This memo describes a search among 10 palladium-doped crystals that contain oxygen for one with a change in volume per atom of 2.64 %, within 0.10 %. Candidates are calculated one by one with MACE-MPA-0 in MACE.

The table below lists the distance to the site's neighbours of each candidate, as known from earlier calculations.

| candidate | crystal structure | defect | mean distance to neighbours (Å) |
|---|---|---|---|
| SrNi4O8 | R-3m | Pd-doped, cell of 26 atoms | 2.0043 |
| LiNbO3 | R3c | Pd-doped, cell of 40 atoms | 2.0294 |
| TiO2 | Pnma | Pd-doped, cell of 24 atoms | 1.9978 |
| SnO2 | I4_1/amd | Pd-doped, cell of 30 atoms | 2.0789 |
| ZnO | zinc blende | Pd-doped, cell of 32 atoms | 2.2007 |
| Cu2O | Pn-3m | Pd-doped, cell of 48 atoms | 2.0335 |
| Ti2GaCuO6 | R3 | Pd-doped, cell of 40 atoms | 2.2686 |
| Li2HfWO6 | R3 | Pd-doped, cell of 40 atoms | 2.2973 |
| Ag2BiO3 | Pc | Pd-doped, cell of 24 atoms | 2.0276 |
| HfTiO4 | Pmma | Pd-doped, cell of 24 atoms | 2.0473 |

For palladium-doped crystals that contain oxygen, earlier results indicate that the change in volume per atom is mostly larger where the distance to the site's neighbours is larger. This trend is used to select the next candidate. A first calculation, for Pd-doped Cu2O, gives 0.42 %. To raise the result, the next crystal has a larger distance to the site's neighbours: Pd-doped ZnO, at 2.2007 Å. Its calculation gives 1.55 %. Since the result falls short of the target, the next candidate should have a larger distance to the site's neighbours. This is Pd-doped Ti2GaCuO6 (2.2686 Å), which gives 1.39 %. Against the expected tendency, Pd-doped Ti2GaCuO6 gives a result further from the target. The distance to the site's neighbours evidently does not determine the outcome on its own, and the search proceeds. With the result too low, a candidate with a larger distance to the site's neighbours is selected, namely Pd-doped Li2HfWO6 at 2.2973 Å. It yields 2.60 %. The crystal sought has thus been found after four runs.